This memo tracks a search through 11 crystals that contain ruthenium for a density of states near the Fermi level of 0.462 states/eV per atom, within 0.030 states/eV per atom. Each candidate is run separately with TPSS in VASP. We did not relax the structures in this step. That had already been done with r2SCAN. We already have the mean atomic mass for all candidates, as shown in the table.

| candidate | structure | mean atomic mass (u) |
|---|---|---|
| TaRu | R-3m | 141 |
| AlRuBi2O6 | R-3 | 64 |
| TiAlRu2 | P4/mmm | 69 |
| RuBiO3 | R3m | 72 |
| TaNbRu6 | P4/mmm | 110 |
| Al6CuRu2 | C2/m | 48 |
| RuBiO3 | R3c | 72 |
| IrRuO4 | Cmmm | 60 |
| NaLaRu2O6 | Imm2 | 46 |
| Sr2ZrRuO6 | I4/m | 46 |
| Al4Ni2IrRu | Pmm2 | 65 |

For crystals that contain ruthenium, earlier results point to a trend: the mean atomic mass and the density of states near the Fermi level mostly rise together. So a higher mean atomic mass suggests a higher density of states near the Fermi level, and we pick accordingly. Starting with Sr2ZrRuO6, we get a density of states near the Fermi level of 0.274 states/eV per atom. The result is below target, so a higher mean atomic mass is called for. AlRuBi2O6 has 64 u and comes out at 0.424 states/eV per atom. The straight line through the two most recent results hits the target at about 69 u in mean atomic mass. Nearest remaining is TiAlRu2, at 69 u, giving 0.610 states/eV per atom. Above target, so on to Al4Ni2IrRu, where the mean atomic mass is lower (65 u). It gives 0.433 states/eV per atom. This is the crystal we were looking for, so the search stops after four runs.